Search among crystals that contain calcium for a target entropy at 298 K

The aim was to find which of 8 crystals that contain calcium had an entropy at 298 K of 20 J/(K·mol of atoms), within 1 J/(K·mol of atoms). The entropy at 298 K was calculated for one candidate at a time with LDA in Quantum ESPRESSO.

Each candidate's mean atomic mass was known beforehand, as listed here.

<table>
<tr><th>candidate</th><th>mean atomic mass (u)</th></tr>
<tr><td>CaTl (CsCl type)</td><td>122.23</td></tr>
<tr><td>SrCaS2 (P4/mmm)</td><td>47.95</td></tr>
<tr><td>CaCN2 (R-3m)</td><td>20.03</td></tr>
<tr><td>CaTe (rock salt)</td><td>83.84</td></tr>
<tr><td>Ca2SeS (P4/mmm)</td><td>47.80</td></tr>
<tr><td>CaO (rock salt)</td><td>28.04</td></tr>
<tr><td>CaSe (rock salt)</td><td>59.52</td></tr>
<tr><td>CaS (rock salt)</td><td>36.07</td></tr>
</table>

For crystals that contain calcium, earlier results indicated that the entropy at 298 K is mostly higher where the mean atomic mass is higher. This was used to pick candidates.

The search started from SrCaS2, which gave 31 J/(K·mol of atoms). The result was above the target, and the next candidate was chosen with a lower mean atomic mass. This was CaCN2 (20.03 u), which gave 17 J/(K·mol of atoms). The straight line through the two latest results met the target at a mean atomic mass of about 26.01 u, and CaO, at 28.04 u, was the nearest candidate left. It gave 19 J/(K·mol of atoms). With this, the crystal matching 20 J/(K·mol of atoms) had been found, after three runs.